**Finding the biaxial strain in the (110) plane that gives InP (zinc blende) a chosen mean nearest-neighbour distance**

This part searches for a value of the biaxial strain in the (110) plane that brings the mean nearest-neighbour distance of InP (zinc blende) to 2.525 Å. Results within 0.002 Å count as a match. The method is vdW-DF-cx, and the program is VASP 6.6.1. Results can be computed for -2, -1, 0, +1 and +2 %, but not for any other setting.

At 0 %, the first run gives 2.553 Å.

So far the result is too high. Since stretching a crystal usually moves its atoms apart, the next setting should be -1 %. The run with -1 % gives 2.538 Å.

Following a straight line through the last two points, the target lies near -1.9 %. The next run is therefore at -2 %. It gives 2.525 Å.

This value is close enough to 2.525 Å. No further runs are needed.